## Searching crystals that contain silicon for a given minimum direct gap

Among 11 crystals that contain silicon, I looked for one with a minimum direct gap of 0.73 eV, within 0.10 eV, calculating one at a time with PBE+D3(BJ) in CP2K. For each candidate, the mean nearest-neighbour distance is known from previous calculations:

```
candidate,mean nearest-neighbour distance (Å)
SiSn (P-6m2),2.487
CdSiAs2 (I-42d),2.442
SiSn3O8 (Cmmm),1.924
Ca2Si (Pnma),3.004
SiC (Pnnm),1.742
SiGeSn2O8 (Pm),1.911
Si4SnC5 (P3m1),1.898
SiTeO4 (Cmmm),1.876
Ga2SiGeO7 (Cm),1.731
SiGe3O8 (Immm),1.843
MgSiO3 (R-3),1.823
```

For crystals that contain silicon, previous results suggest that the mean nearest-neighbour distance and the minimum direct gap mostly move in opposite directions. Candidates with a larger mean nearest-neighbour distance should therefore have a smaller minimum direct gap, and I chose on that basis. Starting with SiGeSn2O8, I got a minimum direct gap of 1.10 eV. With the result too high, CdSiAs2 came next because of its larger mean nearest-neighbour distance (2.442 Å). It gave 0.58 eV. To bring the value up, I chose SiSn3O8, with a smaller mean nearest-neighbour distance of 1.924 Å, and it gave 0.74 eV. This one fits, and the search ended after three runs.